## Finding the pressure at which ZrTiO4 (P-4m2) reaches a target density

To locate the pressure at which ZrTiO4 (P-4m2) attains a density of 5.43 g/cm³ within 0.01 g/cm³, we performed PBE calculations in VASP at several settings. Only the settings 0, 2, 4 and 8 GPa are admissible in the runs, which means that the search proceeds over these values alone.

Starting at 4 GPa, we obtain 5.31 g/cm³.

As the current result is too low and pressure raises the density, the search continues on the side this indicates, with 8 GPa. That run gives 5.42 g/cm³. The result therefore agrees with the target of 5.43 g/cm³ within the tolerance, and no further runs are needed.